The task is to find which of 11 crystals that contain zinc comes to a formation energy of −1.91 eV/atom, allowing 0.06 eV/atom. The candidates are calculated with SevenNet-l3i5+D3(BJ) in SevenNet, one at a time.

The volume per atom of each candidate is already known from earlier calculations and is listed in the table below.

| candidate | volume per atom (Å³) |
|---|---|
| ZrTiZn2O6 (R3) | 11.12 |
| ZnHgSe2 (R3m) | 26.04 |
| ZnCdTe2 (R3m) | 31.38 |
| MgZnHgTe3 (C222) | 32.07 |
| Zn2Cd2TeSe2S (R3m) | 26.15 |
| ZnCdTeSe (R3m) | 28.44 |
| ZnSnO2 (I4mm) | 16.37 |
| ZnCdSe2 (P-4m2) | 25.59 |
| ZnHg5S6 (Pm) | 24.80 |
| Zn4Cd3Se3S4 (R3m) | 23.23 |
| MgZn3S4 (Cm) | 20.21 |

For crystals that contain zinc, previous calculations suggest that a larger volume per atom usually goes together with a higher formation energy. The search made use of this trend. For the first candidate, ZnCdTeSe, the calculated formation energy is −0.49 eV/atom. Since the result is above the target, a crystal with a smaller volume per atom is chosen next. This is ZnSnO2, whose volume per atom is 16.37 Å³, and it gives −1.26 eV/atom. The value is too high. The next choice is therefore ZrTiZn2O6, which has a smaller volume per atom of 11.12 Å³, and its result is −2.46 eV/atom. At this point the search has to end. The results so far, read together with the rule we followed, point to a volume per atom somewhere between 11.12 Å³ and 16.37 Å³, but there is no candidate left to try in that interval. Of the three runs, the one for ZrTiZn2O6 came nearest, giving −2.46 eV/atom.